### KAg3Se2 (C2/m): share of Ag replaced by Na required for a target formation energy

The task is to find the share of Ag replaced by Na that brings the formation energy of KAg3Se2 (C2/m) to −0.974 eV/atom, within 0.010 eV/atom, with PBE calculations in VASP 6.6.1. Runs could be performed at 0, 33.3, 50, 83.3 and 100 % and at no other settings.

Starting at 0 %, the result is −0.423 eV/atom. The value from the first run, made at an extreme setting, exceeds the target. With the search thus confined to one side, 50 % follows and gives −0.750 eV/atom. Drawn through the last two runs, a straight line meets the target at about 84 %. The next run is at 83.3 %, the nearest setting, and gives −0.936 eV/atom. The target lies further on, and the run at 100 % yields −1.003 eV/atom. The target of −0.974 eV/atom lies between the results for the neighbouring settings 83.3 % and 100 %, yet neither comes within the tolerance. The closer is 100 %, with −1.003 eV/atom, and a straight line between the two results reaches the target at about 93 %.